Using MACE-MPA-0 in MACE, we determined the biaxial strain in the (001) plane required for the density of MgZn5O6 (Cm) to equal 5.00 g/cm³ within 0.01 g/cm³. Runs are available at 0, +0.8, +1.6 and +2.4 % and at no other settings.

We began at +0.8 %, which yielded 4.96 g/cm³. The current result was too low, and given that stretching a crystal usually lowers its density, the appropriate next setting was 0 %. This run returned 5.00 g/cm³. With this value inside the tolerance, the search was concluded.